# Searching among crystals that contain cadmium for a chosen transverse speed of sound

Among 9 crystals that contain cadmium, we look for one with a transverse speed of sound of 2.97 km/s, within 0.05 km/s. The transverse speed of sound is calculated for one candidate at a time with SevenNet-l3i5+D3(BJ) in SevenNet. Here is the volume per atom for each candidate, as found in earlier calculations.

| candidate | volume per atom (Å³) |
|---|---|
| Cs3CdCl5 (I4/mcm) | 35.7 |
| HgCdSe2 (P6_3mc) | 29.2 |
| CdGeO3 (R-3c) | 10.6 |
| Mg4ZnCdTe6 (Cm) | 32.6 |
| Li2CdGeSe4 (I-42m) | 23.9 |
| Cs2CdSeSO6 (R3m) | 18.5 |
| Zn3Cd2Te5 (R3m) | 30.8 |
| CdHgS2 (P3m1) | 25.7 |
| MgHf2CdO6 (R3) | 12.3 |

Previous results for crystals that contain cadmium point to a pattern. Those with a larger volume per atom tend to have a lower transverse speed of sound, and this pattern steers the search. First in line is Zn3Cd2Te5, with a result of 1.59 km/s. Too low, so we move to a smaller volume per atom. The choice is MgHf2CdO6, whose volume per atom is 12.3 Å³, and its result is 2.67 km/s. To bring the value up toward the target, we take CdGeO3, with a smaller volume per atom of 10.6 Å³. Its result is 2.97 km/s. With this, the target of 2.97 km/s is met within the tolerance, and the search among the crystals is over.